The task is to find the biaxial strain in the (001) plane that brings the strain normal to the plane of MgO (rock salt) to −0.56 %, within 0.10 %. Each run is a calculation with PET-OMAD-S in UPET. The choice of setting is limited. A run can be made at -1.6, -0.8, +0.8 and +1.6 % only.

The first run, at −1.6 %, gives 1.08 %. So far the result is too high. It is known that a crystal that is stretched in a plane usually gets thinner across it. The search therefore moves to −0.8 %. The value there is 0.53 %. The last two runs define a straight line. It meets the target at roughly +0.79 %. The closest setting available is +0.8 %, with a result of −0.52 %. That value falls within the tolerance, and the search stops here.

The following table summarises the runs. The order is that in which they were carried out.

```
strain (%)  normal strain (%)
−1.6                     1.08
−0.8                     0.53
0.8                     −0.52
```